For GaIn2P3 (Imm2), the question was which share of P replaced by As would bring the lattice parameter a to 7.10 Å, within 0.01 Å. Runs with r2SCAN in VASP were made to settle it. Only 0, 16.7, 50, 83.3 and 100 % were open to calculation, so the answer had to be chosen from among these values.

We began at 100 % and obtained 7.31 Å. With the first run at the end of the available range and its result too high, every remaining candidate lay on one side. We took 83.3 % next and obtained 7.26 Å. Drawing a straight line through the last two results, we estimated the target at about 30 %. We ran at 16.7 %, the nearest available setting, and obtained 7.10 Å. With the result inside the tolerance around the target of 7.10 Å, the search finished after three runs.